We seek the biaxial strain in the (001) plane for which the calculated in-plane stress of SrTiO3 (cubic perovskite) equals 7.42 GPa within 0.90 GPa. All runs use LDA in VASP 6.6.1. Only the settings -2, -1, +1 and +2 % can be computed.

We begin at +1 %, which yields 4.07 GPa.

The value so far is too low. Since more stretching needs more tensile stress, the next setting is +2 %, which gives 7.71 GPa.

The result lies within the tolerance of the target value, and the search stops after two runs.

Linear interpolation between the runs places the exact value 7.42 GPa at roughly +1.92 %.